At which biaxial strain in the (0001) plane does the minimum direct gap of Al2O3 (R-3c) reach 5.0 eV, within 0.1 eV? We answer this with PBE+D3(BJ) calculations in SIESTA 5.4.2. Runs can be carried out only at -3, -1.5, 0, +1.5 and +3 %, with no intermediate settings.

At 0 %, the initial calculation yields 5.9 eV.

Too high, but a single point leaves the direction open, so a second run follows at +3 %. It yields 5.0 eV.

This value falls inside the tolerance, which concludes the search.